Task: among 13 crystals that contain nitrogen, find one with an effective hole mass of 1.267 mₑ (tolerance 0.010 mₑ). Method: TASK, in VASP, one candidate per run. The crystal structures were relaxed beforehand with r2SCAN.

The table lists the minimum direct gap of each candidate as obtained in earlier calculations.

```
candidate          minimum direct gap (eV)
ZnGa2SnN4 (I-42m)                     1.61
In6AsN5 (P31m)                        0.34
ScIn5N6 (P-4m2)                       0.95
Al5As2PN2 (R3m)                       0.39
CuSeCN (P6_3mc)                       3.02
Sc2AlIn2N5 (R3m)                      2.43
ScAl5N6 (P-4m2)                       3.90
ScInN2 (Pmmn)                         2.88
MgWN2 (P6_3/mmc)                      2.00
ZnWN2 (P6_3/mmc)                      2.02
YScN2 (Pmmn)                          0.94
B4PN3 (Pm)                            2.03
AlGa4In3N8 (Pm)                       1.73
```

Trend for crystals that contain nitrogen from earlier results: larger minimum direct gap, mostly larger effective hole mass. The candidates are chosen accordingly.

Run 1, ZnGa2SnN4: 0.346 mₑ. Since the last result is too low, the next candidate has a larger minimum direct gap: ScAl5N6, at 3.90 eV, giving 1.261 mₑ. The target is 1.267 mₑ, and this crystal meets it. Total: two runs.